# Films that contain tungsten screened by surface energy

Among 9 films that contain tungsten, one with a surface energy of 1.872 J/m², within 0.060 J/m², was sought. Each candidate was calculated in turn with PET-OMat-S in UPET 0.3.1.

Values of the mean nearest-neighbour distance were available from earlier calculations for all candidates. They are collected in the table below.

```
candidate,crystal structure,film,mean nearest-neighbour distance (Å)
Rh2WO6(001),P4_2/mnm,13.5 Å,1.9526
TaW6(10-10),R-3,10.3 Å,2.6750
WSi2(0001),P6_422,4.4 Å,2.5231
WSiGe(110),I4mm,11.5 Å,2.5811
Al5W(10-10),P6_322,8.4 Å,2.6774
WMoSi2Ge2(110),C2/m,12.2 Å,2.6059
Ta2W(100),Fmmm,6.4 Å,2.6399
TaW2(001),Fmmm,6.7 Å,2.7454
V2W3(110),C2/m,8.2 Å,2.5342
```

Candidates were chosen using a trend seen in earlier results for films that contain tungsten, where a larger mean nearest-neighbour distance mostly came with a higher surface energy. The search started from TaW6(10-10), which gave 3.305 J/m². The result was above the target, and the next candidate was chosen with a smaller mean nearest-neighbour distance. This was WSi2(0001) (2.5231 Å), which gave 1.906 J/m². The search ended here, since this crystal was the one being looked for.